**A target density among crystals of space group Fmmm**

This search goes through 9 crystals of space group Fmmm for a density of 6.9 g/cm³, within 0.3 g/cm³. PBEsol calculations in VASP 6.6.1 treat one candidate at a time. Each candidate's mean atomic mass, known beforehand, is given below.

| candidate | mean atomic mass (u) |
|---|---|
| Pd | 106.4 |
| Zr | 91.2 |
| K | 39.1 |
| Sb | 121.8 |
| Tl | 204.4 |
| Y | 88.9 |
| Hf | 178.5 |
| Nb2Ru | 95.6 |
| I | 126.9 |

In earlier results for crystals of space group Fmmm, mean atomic mass and density mostly rise together. A candidate with a higher mean atomic mass is therefore expected to have a higher density.

For Nb2Ru, the first candidate, the density comes out as 9.9 g/cm³. Above the target. K has a lower mean atomic mass, 39.1 u, and gives 0.9 g/cm³. A straight line through the last two results puts the target at a mean atomic mass of about 76.8 u. Y comes nearest among those left, at 88.9 u, and gives 4.6 g/cm³. Below the target. Zr has a higher mean atomic mass, 91.2 u, and gives 6.7 g/cm³. This is the crystal that was looked for, so the search ends.